In this section, the pressure was sought at which the density of RbOH (P2_1/m) reached 5.12 g/cm³ to within 0.09 g/cm³. The runs were made with PBEsol in the unnamed code. Calculations could be performed at 0, 0.9, 2.1, 15 and 22.5 GPa, and at these settings alone.

A first run was made at 0 GPa. It gave 3.45 g/cm³.

The value obtained so far was too low. Since pressure raises the density, the next run used 2.1 GPa, which gave 3.76 g/cm³.

The last two runs, joined by a straight line, pointed to about 11.31 GPa. The next run was therefore made at 15 GPa, the nearest setting available, and gave 4.77 g/cm³.

A linear estimate from the last two runs placed the target near 19.47 GPa. The run was made at the nearest available setting, 22.5 GPa, and gave 5.15 g/cm³.

Since the value was within the tolerance, the search concluded, having required four runs in all.